Shear strain between [11-20] and [1-100] as a control on the mean nearest-neighbour distance of NbWTe2S2 (P-6m2)

We ask at which shear strain between [11-20] and [1-100] the mean nearest-neighbour distance of NbWTe2S2 (P-6m2) reaches 2.585 Å, within 0.001 Å, and answer with PBE+D3(BJ) calculations in VASP. The answer has to come from a fixed set of settings, because runs are possible only at 0, +1.8, +3.6 and +5.4 %.

A first calculation at 0 % gives 2.600 Å.

Our first choice is the setting at one end of the range, and the result is too high. Only one side is left to search. We continue with +3.6 %, which gives 2.590 Å.

A straight line through the last two runs reaches the target at about +5.4 %. The nearest available setting is +5.4 %, which gives 2.585 Å.

That value lies close enough to the target, 2.585 Å, and we stop after three runs.